Target ionisation energy of SiC (zinc blende): scan over thickness of a hydrogen-capped film with (110) faces

At which thickness of a hydrogen-capped film with (110) faces does the ionisation energy of SiC (zinc blende) come to 5.087 eV, within 0.004 eV? Runs with PBE in CP2K 2026.2 were made to find out. No runs were possible between or beyond the listed settings, which were 6.2, 7.7, 9.3 and 10.8 Å.

A first run at 6.2 Å gave 5.174 eV. With the first run already at the end of the available settings and its result too high, only one side was left to search. The run at 9.3 Å followed and gave 5.105 eV.

This moved toward the target without reaching it, so the search went further, to 10.8 Å, which gave 5.090 eV. The result fell within the tolerance, and no further runs were needed.